We have 14 films that contain rhodium and want the one whose density of states near the Fermi level is 1.15 states/eV per atom, give or take 0.03 states/eV per atom. Using r2SCAN in VASP, we compute the density of states near the Fermi level candidate by candidate.

From earlier calculations we already know the mean nearest-neighbour distance of each candidate:

| candidate | crystal structure | film | mean nearest-neighbour distance (Å) |
|---|---|---|---|
| NbRh(110) | P4/mmm | 6.0 Å | 2.73 |
| LiRh2As(110) | Heusler | 6.2 Å | 2.49 |
| BaRh2As2(101) | I4/mmm | 11.5 Å | 2.58 |
| RhGe(001) | Pnma | 9.7 Å | 2.45 |
| Al2NiRh(110) | P4/mmm | 8.3 Å | 2.47 |
| RhSn(001) | P2_13 | 7.7 Å | 2.65 |
| RhTe2(001) | Pa-3 | 12.9 Å | 2.64 |
| RhW(100) | Pmma | 8.8 Å | 2.61 |
| RhRu(001) | C2/m | 12.3 Å | 2.61 |
| Zr2Rh(101) | I4/mcm | 4.2 Å | 2.56 |
| RhPb(10-10) | P6/mmm | 13.1 Å | 2.73 |
| AlRh3(0001) | P6_3/mmc | 6.5 Å | 2.62 |
| Al3NiPtRh(110) | P4mm | 6.2 Å | 2.51 |
| Al2RhIr(110) | P4/mmm | 8.4 Å | 2.54 |

The choice is guided by earlier results for films that contain rhodium, in which those with a larger mean nearest-neighbour distance mostly have a higher density of states near the Fermi level. The first candidate is RhRu(001), and its density of states near the Fermi level comes out as 1.31 states/eV per atom. Above the target, so we choose Zr2Rh(101), whose mean nearest-neighbour distance of 2.56 Å is smaller, and obtain 1.15 states/eV per atom. This is the crystal we were looking for, found after two runs.